Task: find the share of Si replaced by Sn at which the volume per atom of Si3Ge7 (Imm2) reaches 26.0 Å³, within 0.2 Å³. Calculations with PET-OMat-S in UPET 0.3.1 answer this. The available settings are 0, 33.3, 66.7 and 100 %, and nothing in between can be run.

Starting at 0 % yields 22.7 Å³. Already at an end of the range, the first run gave a value that is too low. That leaves settings on one side only. Next is 33.3 %, which gives 24.3 Å³. The last two results, joined by a straight line, point to about 69 %. At 66.7 %, the closest setting, the value is 25.9 Å³. Close enough to 26.0 Å³. The search stops after three runs.